**Among crystals of space group I-4m2, a crystal with the wanted volume per atom**

Goal: find, among 16 crystals of space group I-4m2, a crystal whose volume per atom is 21.08 Å³ give or take 0.80 Å³. Method: LAK, code: VASP, one crystal per run. For every candidate we already know the mean atomic mass. It is listed below.

| candidate | mean atomic mass (u) |
|---|---|
| Ga2BP3 | 41 |
| GeSb2S4 | 63 |
| HfSi2SnO8 | 40 |
| ZrHfSe4 | 98 |
| Mg5SeS4 | 33 |
| Al5AsP4 | 33 |
| MgScSe2I | 71 |
| Ga5As4P | 68 |
| Y2CuPSe2 | 72 |
| Ga5AsP4 | 55 |
| AlSb2As3 | 83 |
| ScNbSi2O8 | 27 |
| Al2GaAs3 | 58 |
| Ga2In3As5 | 86 |
| Ga4InP5 | 55 |
| Ga4InN5 | 46 |

Earlier results for crystals of space group I-4m2 show that those with a higher mean atomic mass mostly have a larger volume per atom. We use this to guide the choice among the candidates.

1. Our first calculation is for Ga5As4P: 23.31 Å³.
2. Above target, so we go to GeSb2S4, whose mean atomic mass is lower at 63 u. Result: 24.26 Å³.
3. The value for GeSb2S4 moved the wrong way, which shows that the mean atomic mass is not the whole story. We keep going. To bring the value down we choose a lower mean atomic mass: Ga5AsP4 has 55 u and gives 21.57 Å³.

That meets the target of 21.08 Å³ within the tolerance, and the search stops here.